We are looking for a crystal with a minimum direct gap of 5.693 eV, give or take 0.200 eV, among 14 crystals of space group R3m. Each candidate is calculated in turn with HSE06@PBE, using GPAW 26.7.0. Before these calculations, all structures were relaxed with PBE. The mean atomic mass is available for all the candidates, as follows.

| candidate | mean atomic mass (u) |
|---|---|
| NaLaSeO | 64.2 |
| Cs2GaTlCl3F3 | 70.3 |
| MgAl2O4 | 20.3 |
| Cs2GaTlBr3F3 | 83.7 |
| Cs2GaTlI3F3 | 97.8 |
| AlInP2 | 50.9 |
| KIO3 | 42.8 |
| Al2O3 | 20.4 |
| AlBAs2 | 46.9 |
| LiAlS2 | 24.5 |
| CaZnAsI | 76.8 |
| HfSiC2 | 57.6 |
| SnPbTeS | 121.4 |
| InGaZnO4 | 44.8 |

Among crystals of space group R3m, a higher mean atomic mass has mostly gone with a smaller minimum direct gap in earlier results. The search uses this as a guide. The calculation for KIO3, the first candidate, gives 3.539 eV. Below target, hence a candidate with a lower mean atomic mass: MgAl2O4, with 20.3 u, giving 6.226 eV. On a straight line through the last two results, the target would lie at a mean atomic mass of roughly 24.8 u. Among the remaining candidates LiAlS2 comes closest, with 24.5 u. It gives 2.588 eV. The value falls short, so we pick Al2O3, with a lower mean atomic mass of 20.4 u. Result: 5.758 eV. This crystal meets the target of 5.693 eV, so no further candidates need checking.